**A search over crystals with the wurtzite structure for a chosen band gap**

Here the question is which crystal among 15 crystals with the wurtzite structure reaches a band gap of 2.429 eV, within 0.200 eV. We calculate the band gap candidate by candidate with r2SCAN+D4 in VASP 6.6.1.

To guide the choice, the table below lists the mean atomic mass of each candidate, which is already known.

<table>
<tr><th>candidate</th><th>mean atomic mass (u)</th></tr>
<tr><td>GaAs</td><td>72.32</td></tr>
<tr><td>AlN</td><td>20.49</td></tr>
<tr><td>SiC</td><td>20.05</td></tr>
<tr><td>AlAs</td><td>50.95</td></tr>
<tr><td>GaSb</td><td>95.74</td></tr>
<tr><td>InAs</td><td>94.87</td></tr>
<tr><td>CdS</td><td>72.23</td></tr>
<tr><td>MgTe</td><td>75.95</td></tr>
<tr><td>CdSe</td><td>95.69</td></tr>
<tr><td>InP</td><td>72.90</td></tr>
<tr><td>LiCl</td><td>21.20</td></tr>
<tr><td>GaN</td><td>41.87</td></tr>
<tr><td>AlSb</td><td>74.37</td></tr>
<tr><td>AlP</td><td>28.98</td></tr>
<tr><td>GaP</td><td>50.35</td></tr>
</table>

We can guide the search with a trend seen in earlier results for crystals with the wurtzite structure: where the mean atomic mass is higher, the band gap is mostly smaller.

We begin the search with GaSb, obtaining a band gap of 0.432 eV. Too low. A crystal with a lower mean atomic mass should bring us closer, so we try CdS with 72.23 u, which gives 1.647 eV. A straight line through the last two results puts the target at a mean atomic mass of about 57.10 u. Nearest remaining: AlAs (50.95 u), which gives 2.122 eV. A straight line through the last two results puts the target at a mean atomic mass of about 37.20 u. Of the candidates left, GaN is closest, at 41.87 u. It gives 2.374 eV. The search among the crystals is complete, since this one meets the target of 2.429 eV.